Target density among crystals that contain sulfur

Among 13 crystals that contain sulfur, the workflow seeks one with a density within 0.20 g/cm³ of 7.10 g/cm³, calculating the density with PET-OMAD-S in UPET 0.3.1 for one candidate at a time.

Each candidate is listed with its known mean atomic mass:

```
candidate  structure  mean atomic mass (u)
HfSnS4          P2_1                    71
Pb2SeS          P3m1                   131
ZnS        NiAs type                    49
CaYCu3S4       P-43m                    50
GaTlSeS         Fmmm                    96
TaNbW2S8          Pm                    75
Cs5KS6          Amm2                    75
SnPb3S4         Pmm2                   109
Sr4S3O         Pm-3m                    58
ScAuTeS         Pmm2                   100
Lu3ZrS4        Pm-3m                    93
Hg3SeS2         Imm2                   124
KLaS2           R-3m                    61
```

Earlier results for crystals that contain sulfur indicate that those with a higher mean atomic mass mostly have a higher density, and the search uses this.

1. ScAuTeS comes first and gives 7.57 g/cm³.
2. The result lies above the target, so the search moves to a lower mean atomic mass. Lu3ZrS4, at 93 u, gives 8.36 g/cm³.
3. The result for Lu3ZrS4 moved away from the target, against the rule of thumb, so mean atomic mass is not all that counts. The search continues. Next, with a lower mean atomic mass: TaNbW2S8 (75 u), giving 6.99 g/cm³.

This crystal is the match, found after three runs.